Locating a required formation energy among crystals that contain cadmium

This experiment searches 12 crystals that contain cadmium for a formation energy of −1.069 eV/atom, with a tolerance of 0.050 eV/atom. The formation energy of each candidate is obtained separately with WC in SIESTA 5.4.2.

The candidates and their mean nearest-neighbour distance, as obtained in earlier calculations, are set out below.

| candidate | structure | mean nearest-neighbour distance (Å) |
|---|---|---|
| Mg2ZnCdSe4 | P-42m | 2.534 |
| GaCd2CuS4 | Cm | 2.353 |
| BeCd3O4 | I-42m | 1.873 |
| Cd2TeSe | P4/mmm | 2.923 |
| ZrCdN2 | R-3m | 2.286 |
| MgZn2CdTe4 | P3m1 | 2.698 |
| Be3Cd3Se5S | P3m1 | 2.322 |
| Cd4TeS3 | Pmm2 | 2.567 |
| Zn4CdSnO6 | R3 | 2.013 |
| Cd2Hg5Te7 | R3m | 2.840 |
| Zn3CdO4 | Cm | 1.993 |
| Zn2Cd3Te5 | R3m | 2.727 |

Within crystals that contain cadmium, the mean nearest-neighbour distance and the formation energy have so far tended to rise together, those with a larger mean nearest-neighbour distance mostly having a higher formation energy. This informs the selection.

The first candidate is Cd4TeS3, and its formation energy comes out at −0.550 eV/atom.

Above target. Next: ZrCdN2, smaller mean nearest-neighbour distance (2.286 Å). Result: −1.043 eV/atom.

This is the crystal that was sought, and the search ends.